### Matching a given maximum zone-centre phonon frequency without LO shift among crystals of space group Amm2 that contain tin

The aim is to find which of 10 crystals of space group Amm2 that contain tin has a maximum zone-centre phonon frequency without LO shift of 380 cm⁻¹, within 8 cm⁻¹. The maximum zone-centre phonon frequency without LO shift is calculated for one candidate at a time with PBE in VASP 6.6.1.

Earlier calculations give the following values of volume per atom for the candidates.

```
candidate	volume per atom (Å³)
ScNbSn2O6	14.4
TiGe2SnO6	13.4
CaTi2SnO6	13.3
Si3Ge4Sn	23.8
BaZr2SnO6	15.1
SnPbO3	14.4
SnPN3	14.1
Ba2TiSnO6	14.2
ZrHf2SnO8	11.5
BaSn2PbO6	14.5
```

For crystals of space group Amm2 that contain tin, a larger volume per atom has in earlier results usually been accompanied by a lower maximum zone-centre phonon frequency without LO shift. The next candidate was selected accordingly.

The first calculation, for Ba2TiSnO6, yields a maximum zone-centre phonon frequency without LO shift of 653 cm⁻¹. The value exceeds the target. The next candidate therefore has a larger volume per atom: Si3Ge4Sn, at 23.8 Å³, which gives 379 cm⁻¹. This crystal is therefore the one sought.